At which biaxial strain in the (010) plane does Sn5TeSe2S2 (Imm2) reach a strain normal to the plane of -0.198 %, within 0.020 %? This is answered with LDA calculations in CP2K. Only the settings -1.5, -0.75, +0.75 and +1.5 % are available for calculation.

Starting at -1.5 %, the result is 0.181 %. The last result was too high. The relevant physical fact is that a crystal that is stretched in a plane usually gets thinner across it. Accordingly, +0.75 % was chosen next. This run gave -0.096 %.

A linear estimate from the last two runs places the target near +1.58 %. The run at +1.5 %, the nearest available setting, gives -0.186 %. The deviation from -0.198 % is within the tolerance. In total, the search took three runs.